### Matching the mean nearest-neighbour distance of Mg2SnO4 (spinel) to a goal through the pressure

Using PBEsol in VASP, we look for the pressure that brings the mean nearest-neighbour distance of Mg2SnO4 (spinel) to 1.9741 Å, with a tolerance of 0.0020 Å. The available settings are limited to 0, 2.5, 5 and 10 GPa.

We start at 5 GPa and get 1.9883 Å. Our current value is too high, and pressure usually brings the atoms closer together. The search therefore moves to 10 GPa, which gives 1.9730 Å. The result is close enough to the target, so we are done after two runs.